For BiTeI (single layer), we look for the biaxial strain in its plane giving a band gap of 1.86 eV, accepting results within 0.01 eV. The calculations use r2SCAN in GPAW 26.7.0. Runs are possible at -1, 0, +1 and +2 % and at no other setting.

A first calculation at 0 % returns 1.82 eV. Since the value is too low and one run gives no sense of direction, +1 % is tried next. The result is 1.74 eV. The last step went the wrong way, so the next run is at -1 %, on the other side. It gives 1.89 eV. No setting meets the tolerance. The target of 1.86 eV lies between the results for the neighbouring settings -1 % and 0 %, but neither is close enough. The nearer is -1 %, at 1.89 eV. A straight line between the two results reaches the target at about -0.6 %.